**Al3AsPN (Imm2): setting uniaxial stress by strain along [010] under uniaxial stress**

Al3AsPN (Imm2): the strain along [010] under uniaxial stress that gives a uniaxial stress of −1.234 GPa within 0.100 GPa is sought. Each run uses PET-OMat-S in UPET. The available settings are -1, -0.5, +0.5 and +1 %, and no others can be run.

The starting run, at −1 %, yields −1.506 GPa.

Current result: too low. Because more stretching needs more tensile stress, −0.5 % is the setting to try next. The run gives −0.766 GPa. −1 % and −0.5 % are adjacent settings whose results enclose −1.234 GPa. Neither is within tolerance, so the search stops without a match. −1 % is nearer, at −1.506 GPa. By linear interpolation the target would be reached at about −0.82 %.